### Finding the strain along [001] under uniaxial stress that gives AgMo (Cmmm) a specified transverse strain

This problem asks for the strain along [001] under uniaxial stress that brings the transverse strain of AgMo (Cmmm) to 0.3 %, within 0.1 %. Each run is a PBEsol calculation in GPAW. A run may be performed at each of the settings -2, -1, +1 and +2 %, but at no other setting.

The first run, at +2 %, gives -0.6 %. With the value too low, the choice of the next setting follows from physics: a crystal that is stretched in one direction usually shrinks across it. The run at +1 % gives -0.3 %. Taking the last two runs and assuming a straight line, the target is expected near -1.0 %. The nearest possible setting is -1 %, and it gives 0.3 %. This is within the tolerance, and the search ends here.